For TiWO4 (I-4m2), we look for the biaxial strain in the (001) plane that gives a density of 7.1 g/cm³, to within 0.1 g/cm³. Each run is an rSCAN calculation in VASP 6.6.1. We can carry out runs at -1.5, 0, +1.5 and +3 % and at no other settings.

Starting at 0 %, we find 7.5 g/cm³. So far the value is too high. Physics gives a clear hint here: stretching a crystal usually lowers its density. Following that hint, we move to +1.5 % and obtain 7.3 g/cm³. A straight line through the last two runs reaches the target at about +3.0 %. The nearest setting available is +3 %, which gives 7.1 g/cm³. This result lies within the tolerance, which completes the search.

The table below lists all runs described above, in the order in which they were carried out.

\begin{tabular}{lr}
\hline
strain (\%) & density (g/cm³) \\
\hline
0 & 7.5 \\
1.5 & 7.3 \\
3 & 7.1 \\
\hline
\end{tabular}